This search uses PBEsol in GPAW to calculate the density of 11 crystals of space group P3m1 that contain sulfur, one at a time, until one comes to 4.71 g/cm³ within 0.10 g/cm³.

Already known for all candidates is the mean atomic mass, listed below.

| candidate | mean atomic mass (u) |
|---|---|
| Zn8Se3S5 | 57.52 |
| Zn7HgTe2S6 | 69.11 |
| Mg2Cu4Se3S3 | 52.99 |
| CdHgS2 | 94.28 |
| HgPb2SeS2 | 126.35 |
| Cu6TeSeS4 | 59.67 |
| CdSiCS | 46.14 |
| MgZn2S3 | 41.87 |
| MgHg2Te2S | 118.79 |
| MgCdSeS | 61.94 |
| Mg5HgS6 | 42.87 |

Among crystals of space group P3m1 that contain sulfur, a higher mean atomic mass has mostly gone with a higher density in earlier results. That is used here to pick candidates. The search opens with Cu6TeSeS4, and the result is 5.36 g/cm³. Too high, so the next pick has a lower mean atomic mass. That is Mg5HgS6, at 42.87 u, and it comes out at 3.09 g/cm³. A linear estimate from the last two results points to a mean atomic mass of about 54.86 u. The closest remaining candidate is Mg2Cu4Se3S3 (52.99 u), which gives 4.37 g/cm³. The last two results, taken on a straight line, suggest a mean atomic mass of roughly 55.68 u. Nearest to that among the rest is Zn8Se3S5 (57.52 u), giving 4.70 g/cm³. That is a match, which ends the search after four runs.